### Locating a chosen change in volume per atom within point defects in crystals that contain selenium

I looked for a crystal among 12 point defects in crystals that contain selenium with a change in volume per atom of -2.334 %, within 0.200 %, calculating the change in volume per atom for one candidate at a time with PBE+D3(BJ) in GPAW. For reference, the candidates and their distance to the site's neighbours, known from earlier calculations, are:

| candidate | crystal structure | defect | mean distance to neighbours (Å) |
|---|---|---|---|
| Ga3InTeSe3 | P3m1 | 8.33% Bi | 2.693 |
| ZrHf2Se3S3 | P3m1 | Y-doped, cell of 36 atoms | 2.719 |
| Hf2Se3S | P-3m1 | Bi-doped, cell of 36 atoms | 3.009 |
| Ga2TeSe | P-6m2 | As-doped, cell of 32 atoms | 2.440 |
| TaMoSe2S2 | P-6m2 | 25% Sb | 2.747 |
| TaNbSe2S2 | P-6m2 | Sb-doped, cell of 24 atoms | 2.642 |
| Ga3InSe2S2 | P3m1 | Zn-doped, cell of 32 atoms | 2.370 |
| TaSnSe4 | P2/m | Bi-doped, cell of 24 atoms | 2.862 |
| GaIn3Se4 | P3m1 | 6.25% Sb, −2% biaxial strain in the (0001) plane | 2.841 |
| Hf2TeSe3 | P-3m1 | 8.33% Nb | 2.687 |
| HfSe2 | CdI2 type | Ti-doped, cell of 27 atoms | 2.588 |
| Ga4Te2SeS | P3m1 | 12.5% Si | 2.594 |

Earlier results for point defects in crystals that contain selenium show that those with a larger distance to the site's neighbours mostly have a larger change in volume per atom. I used this to guide the choice of the next candidate.

The first candidate is Bi-doped TaSnSe4, whose change in volume per atom comes out as 1.140 %. To bring the result down, I turned to Ga4Te2SeS with 12.5% Si, which has a smaller distance to the site's neighbours of 2.594 Å. Its result is -0.960 %. Drawing a straight line through the two most recent results gives a distance to the site's neighbours of roughly 2.419 Å. I therefore calculated As-doped Ga2TeSe (2.440 Å), the nearest candidate left, and obtained -2.207 %. This crystal is therefore the one I was looking for.